At what biaxial strain in the (001) plane does the mean nearest-neighbour distance of WO3 (P4/ncc) reach 1.822 Å, within 0.001 Å? Calculations with HSE06 in the unnamed code answer this. The available settings are -2, -1, 0 and +2 %. No others can be computed.

Start at 0 %. This gives 1.807 Å.

So far the result is too low. We know that stretching a crystal usually moves its atoms apart. That points to +2 %, which gives 1.821 Å. This meets the target, 1.822 Å, within the tolerance. The search took two runs.